For TaN (rock salt), the pressure is varied until the volume per atom is 10.628 Å³ within 0.010 Å³. Each run is a PET-OMat-S calculation in UPET. The settings open to us are limited to 0, 2.5, 5 and 7.5 GPa.

At 0 GPa the result is 10.785 Å³. Next run: 5 GPa, chosen because the value is too high and pressure lowers the volume per atom. It gives 10.627 Å³. This is within the tolerance, so the search ends.